The question here is which pressure gives ZrTi (CsCl type) a maximum zone-centre phonon frequency without LO shift of 211 cm⁻¹, to within 2 cm⁻¹. Calculations with PBE, run in VASP 6.6.1, are used to answer it. The possible settings for a run are limited to 0, 5, 10 and 15 GPa, so the answer has to be found among these values.

Run 1 is made at 0 GPa. It gives 194 cm⁻¹.

The starting setting was the most extreme one available, and the value it produced was too low. It follows that the answer must lie among the settings on one side only. The next step therefore takes 5 GPa, with the result 211 cm⁻¹.

The result lies close enough to the target of 211 cm⁻¹, and the search stops after two runs.